For TlGeN2 (P6_3/mmc), the density depends on pressure. The aim is a value of 8.4 g/cm³, within 0.1 g/cm³. The calculations are done with PBEsol in VASP. The settings at which a calculation may be performed are restricted to 0, 1.5, 3 and 6 GPa.

Start at 0 GPa. The result is 7.7 g/cm³. So far the result was too low. It is known that pressure raises the density. That pointed to 3 GPa as the next setting. The run gave 8.1 g/cm³. A linear estimate puts the target near 5.3 GPa. The nearest setting available is 6 GPa. There the result is 8.4 g/cm³. The value is close enough to the target. No further runs are needed.